At what pressure does the density of InP (zinc blende) reach 5.035 g/cm³, to within 0.020 g/cm³? This question is addressed here by calculations with PBEsol in VASP. The set of settings at which calculations were possible is limited to 0, 2, 4 and 8 GPa.

Calculated at 2 GPa, the value is 4.902 g/cm³. Given that the present result is too low, and given that pressure raises the density, the appropriate next setting is 8 GPa. It gives 5.247 g/cm³. A straight line through the preceding two runs meets the target at approximately 4.3 GPa. Since 4 GPa is the nearest setting available, the calculation is made there, giving 5.026 g/cm³. With 5.026 g/cm³ at 4 GPa, the target of 5.035 g/cm³ is reached within the tolerance after three runs in total.

The runs described above are collected in the following table, in the order in which they were carried out.

```
pressure (GPa),density (g/cm³)
2,4.902
8,5.247
4,5.026
```